Biaxial strain in the (0001) plane needed for a chosen volume per atom in Co4Ni2Rh (R3m)

We look for the biaxial strain in the (0001) plane at which Co4Ni2Rh (R3m) has a volume per atom of 11.967 Å³. A deviation of up to 0.040 Å³ is accepted. Each run is a PET-OMat-S calculation with UPET 0.3.1. Only the settings -1.5, 0, +1.5 and +3 % are available for runs.

At 0 %, the first calculation gives 11.424 Å³. The last result is too low. The relevant physics is that stretching a crystal usually gives it more volume. +1.5 % lies on the side this suggests. Its result is 11.693 Å³.

The last two runs suggest, by a straight line, a setting of about +3.0 %. The closest we can use is +3 %. It gives 11.943 Å³. That is within the tolerance of the target. The search ends here.

Here is the full list of runs. The order is the order in which they were made.

```
strain (%)  volume per atom (Å³)
0                         11.424
1.5                       11.693
3                         11.943
```